This search looked for a mean nearest-neighbour distance of 1.9496 Å, within 0.0300 Å, among 13 crystals that contain titanium. The mean nearest-neighbour distance was computed candidate by candidate with SevenNet-0 in SevenNet. For all candidates, the mean atomic mass was known beforehand:

| candidate | mean atomic mass (u) |
|---|---|
| ZrTiGe2O6 (R3m) | 38.0 |
| TiNbO4 (Cmmm) | 34.1 |
| Sr2TiCrO6 (Fm-3m) | 37.1 |
| TiVO4 (I-4m2) | 27.1 |
| Hf2TiMoSi8 (P2) | 60.5 |
| SrTi3Pb2O9 (Amm2) | 52.6 |
| Ba2ZrTiO6 (Fm-3m) | 51.0 |
| HfTiN2 (C2/m) | 63.6 |
| Ti3NbAl12 (Im-3m) | 35.0 |
| Ca2ZrTiO6 (R3m) | 31.5 |
| TiNbC2 (R-3m) | 41.2 |
| SrCaTiO4 (I4mm) | 34.2 |
| Ti3Al2Ga (C2/m) | 44.5 |

The search drew on earlier results for crystals that contain titanium, in which a higher mean atomic mass mostly coincided with a larger mean nearest-neighbour distance.

1. The first candidate was HfTiN2, with a calculated mean nearest-neighbour distance of 2.1397 Å.
2. The result lay above the target. The next candidate, Hf2TiMoSi8, had a lower mean atomic mass (60.5 u) and gave 2.5747 Å.
3. With Hf2TiMoSi8 the result moved away from the target, contrary to the rule of thumb. More than the mean atomic mass was involved, so the search went on. Since the value exceeded the target, Sr2TiCrO6 was chosen for its lower mean atomic mass of 37.1 u. Its result was 2.1044 Å.
4. The last two results, joined by a straight line, pointed to a mean atomic mass of about 29.4 u. Among the remaining crystals, Ca2ZrTiO6 was closest at 31.5 u, giving 2.0517 Å.
5. Too high. A lower mean atomic mass was sought, and TiVO4, at 27.1 u, gave 1.9369 Å.

This crystal met the target, so the search stopped here.